The task is to find the biaxial strain in the (001) plane at which the density of Ag (fcc) reaches 10.39 g/cm³, within 0.01 g/cm³. This is determined by calculations with r2SCAN in the unnamed code. Settings other than -3, -2, -1 and 0 % cannot be run.

Run 1 at 0 % gives 10.36 g/cm³. The current result is too low. Since stretching a crystal usually lowers its density, the next run uses -2 %, on the side this indicates. It gives 10.45 g/cm³. A straight line through the last two points meets the target at about -0.7 %, so the next run is at -1 %, the nearest available setting. It gives 10.40 g/cm³. The result is within the tolerance, so no further runs are needed. Total: three runs.